Which biaxial strain in the (001) plane gives Hf3Ni2Si3 (Cmcm) a volume per atom of 15.068 Å³, within 0.030 Å³, is determined here by calculations with MACE-MPA-0 in MACE 0.3.16. Runs could be performed at -1, 0, +1 and +2 % and at no other settings.

A first calculation at 0 % gives 15.264 Å³.
The value so far was too high. Since stretching a crystal usually gives it more volume, the next run moved to -1 %, which gave 15.072 Å³.
That result is within the tolerance, and no further runs were needed.